In this exercise, the maximum atomic spin moment of 9 films that contain palladium is calculated candidate by candidate with PBE in VASP, until one is found at 0.9 μB within 0.1 μB. For each candidate, the density of states near the Fermi level has already been calculated. The table gives these values.

| candidate | crystal structure | film | DOS within 0.2 eV of the Fermi level (states/eV per atom) |
|---|---|---|---|
| CoPd(100) | C2/m | 4.4 Å | 1.381 |
| MnFeNiPd(100) | Ama2 | 6.5 Å | 0.889 |
| Fe2Ni2Pd(100) | – | 7 Å, Pd at the surface | 1.050 |
| MnZnPd4(010) | P2_1/m | 4.1 Å | 0.446 |
| Ni2PdPt(110) | Pmmm | 6.5 Å | 1.674 |
| Ni2Pd(11-20) | P-3m1 | 6.6 Å | 1.793 |
| Fe3CoNiPd(010) | Amm2 | 3.7 Å | 1.066 |
| CuPdRh(0001) | – | 14 Å, Cu at the surface | 1.527 |
| Co2Pd(10-10) | P6_3/mmc | 3.6 Å | 1.480 |

The choice is guided by a tendency seen in earlier results for films that contain palladium: a higher density of states near the Fermi level mostly goes with a smaller maximum atomic spin moment. The search starts at MnZnPd4(010), whose calculated maximum atomic spin moment is 4.1 μB. Since the value is too high, the next candidate should have a higher density of states near the Fermi level. We choose Co2Pd(10-10) (1.480 states/eV per atom), which gives 2.0 μB. The value lies above the target, which points to a crystal with a higher density of states near the Fermi level. For Ni2Pd(11-20), with 1.793 states/eV per atom, the result is 0.8 μB. This meets the requirement, and the search is complete after three runs.